Among 13 crystals that contain hydrogen, a band gap of 0.959 eV, within 0.200 eV, is sought. Each candidate is calculated in turn with LAK in VASP. All calculations used structures relaxed earlier with PBE. For all candidates the mean atomic mass is known and listed below.

```
candidate        structure  mean atomic mass (u)
Ru2PbAs2H2O10         C2/m                    42
LaH3O3              P6_3/m                    27
RbKIn2B2P4H2O18         P1                    26
CaGaGeH               P3m1                    46
Li4H3BrO3           P2_1/m                    14
ZrVH4                 R-3m                    24
Ba2Hf2H3N3           P-4m2                    68
Li2HIO                Pnma                    32
Co2PbAs2H2O10         C2/m                    37
Li4H3ClO3           P2_1/m                    10
InHF2               P4/mmm                    38
KInBP2HO9              P-1                    25
K2PtH6               Fm-3m                    31
```

Earlier results for crystals that contain hydrogen show that a higher mean atomic mass mostly goes with a smaller band gap. This guides the choice of candidates.

1. For K2PtH6, the first candidate, the band gap is 4.260 eV.
2. This is too high, so the next candidate has a higher mean atomic mass: CaGaGeH, with 46 u. It gives 0.854 eV.

This is within the tolerance, and the search stops at this crystal after two runs.